**Finding the biaxial strain in the (010) plane that gives Ge4Se7S (C2) a chosen density**

Calculations with r2SCAN, run in the unnamed plane-wave code, can tell us at which biaxial strain in the (010) plane the density of Ge4Se7S (C2) comes to 4.305 g/cm³, within a tolerance of 0.005 g/cm³. It helps to keep in mind that the calculations cover just 0, +0.5, +1 and +1.5 %, and nothing beyond these settings.

At 0 %, the starting point, the result is 4.370 g/cm³. The value so far is too high. Since stretching a crystal usually lowers its density, the next setting to try is +0.5 %, on the side this points to. It gives 4.337 g/cm³. If the result changed in a straight line, the target would lie at about +0.98 %. The run at +1 %, the nearest available setting, gives 4.305 g/cm³. The value now falls within the accepted range around the target, so the search is complete after three runs.